I looked for the biaxial strain in the (001) plane at which the mean nearest-neighbour distance of Sr2HfSnO6 (I4/m) comes to 2.186 Å, within 0.001 Å, using SevenNet-0 in SevenNet 0.13.0. Settings other than -1.5, -1, -0.5 and 0 % cannot be run.

At 0 %, the first run gives 2.190 Å. The value so far is too high. Since stretching a crystal usually moves its atoms apart, the next run was −1 %, which gave 2.181 Å. Drawing a straight line through the last two results puts the target near −0.44 %. I ran the nearest setting, −0.5 %, and got 2.186 Å. The result is within the tolerance. The search is finished after three runs.